We calculate the longitudinal speed of sound of 11 crystals of three elements one by one with SevenNet-l3i5 in SevenNet until one reaches 6.668 km/s within 0.100 km/s. For every candidate, the mean atomic mass is known in advance. The table lists it.

```json
[
  {"candidate": "HfNbC2 (P-3m1)", "mean atomic mass (u)": 73.85},
  {"candidate": "Al3NiCu (P-3m1)", "mean atomic mass (u)": 40.64},
  {"candidate": "Ta2Co9W (P-3m1)", "mean atomic mass (u)": 89.68},
  {"candidate": "YCr2B6 (Immm)", "mean atomic mass (u)": 28.64},
  {"candidate": "Zn3CdO4 (P-43m)", "mean atomic mass (u)": 46.57},
  {"candidate": "Fe3Co2Pd5 (C2/m)", "mean atomic mass (u)": 81.75},
  {"candidate": "Al2Cl5F (I4/mmm)", "mean atomic mass (u)": 31.28},
  {"candidate": "Ti3MoSi4 (Pm)", "mean atomic mass (u)": 43.99},
  {"candidate": "Ta2GeC (P3m1)", "mean atomic mass (u)": 111.64},
  {"candidate": "AlNi5As (P4/mmm)", "mean atomic mass (u)": 56.48},
  {"candidate": "Cr2MoN3 (P-62c)", "mean atomic mass (u)": 40.33}
]
```

Earlier results for crystals of three elements show that those with a higher mean atomic mass mostly have a lower longitudinal speed of sound, and this guides the choice.

We start with Ta2GeC, which gives 3.893 km/s. To bring the value up, we take HfNbC2, a crystal with a lower mean atomic mass of 73.85 u. The result is 6.733 km/s. This is the crystal in question, and the search ends after two runs.